For LaCuO2 (R-3m), the aim is a mean nearest-neighbour distance of 1.949 Å, within 0.001 Å, and the quantity to be varied is the biaxial strain in the (10-10) plane. The calculations were carried out at the r2SCAN level in the unnamed plane-wave code. Calculations are, however, available only at -1.6, -0.8, 0, +0.8 and +1.6 %, so the answer must be drawn from these settings alone.

A first calculation at +0.8 % produces 1.962 Å.

It is known that stretching a crystal usually moves its atoms apart. As the result obtained so far is too high, the search moves accordingly to 0 %, where the value is 1.958 Å.

Drawing a straight line through the two most recent results, one expects the target at roughly -1.80 %. At -1.6 %, the nearest available setting, the value is 1.941 Å.

A straight line through the last two runs reaches the target at about -0.85 %. The nearest available setting is -0.8 %, which gives 1.949 Å.

As this is within the tolerance of the target, the search is complete, having required four runs in all.